Task: among 16 crystals of three elements, find one with a band gap of 2.1 eV ± 0.2 eV. Each candidate is calculated separately with HSE06@PBE in GPAW 26.7.0. All crystal structures had been relaxed with LDA before these calculations. The table gives the known mean atomic mass of every candidate.

| candidate | structure | mean atomic mass (u) |
|---|---|---|
| Cd2HgCl6 | Immm | 70.9 |
| BaCa2As2 | P-3m1 | 73.5 |
| SrClF | P4/nmm | 47.4 |
| MgSiO3 | Pbcn | 20.1 |
| Cd4TeS3 | P-43m | 84.2 |
| MgHgSe2 | R3m | 95.7 |
| Zr3HfO8 | Pmm2 | 48.3 |
| Mg5CdO6 | Cm | 27.5 |
| BiSeCl | Pnma | 107.8 |
| Al2CdSe4 | spinel | 68.9 |
| ZrSiO4 | Cmmm | 30.6 |
| ZnSnP2 | Pmn2_1 | 61.5 |
| Hf3SnO8 | P3m1 | 65.2 |
| CaMg3O8 | R-3 | 20.1 |
| TaSbO5 | Pm | 54.7 |
| Ta2Zn4O9 | P-3c1 | 51.2 |

The mean atomic mass serves as a guide here, since earlier results for crystals of three elements show that a higher mean atomic mass mostly comes with a smaller band gap. The first candidate is Ta2Zn4O9, with a band gap of 5.0 eV. Since that is too high, Cd4TeS3, with a higher mean atomic mass of 84.2 u, is next. Result: 1.6 eV. Linear estimate: mean atomic mass ≈ 79.3 u. Closest remaining candidate: BaCa2As2, at 73.5 u. Result: 2.1 eV. That is the crystal sought. Search complete after three runs.